# Target lattice parameter a for Li2InSn (Heusler): search over pressure

At which pressure does the lattice parameter a of Li2InSn (Heusler) come to 6.52 Å, within 0.02 Å? Calculations with r2SCAN in VASP are used to answer this. Calculations are available only at the following settings: 0, 2, 4, 6 and 8 GPa.

The search starts at 2 GPa, with a result of 6.67 Å. It is known that pressure usually shortens the lattice parameters. As the value was too high, the search moved to 4 GPa, and the result was 6.59 Å. A linear estimate based on the last two runs points to about 5.8 GPa, and the nearest available setting, 6 GPa, yields 6.52 Å. This is within the tolerance, and the search was stopped after three runs.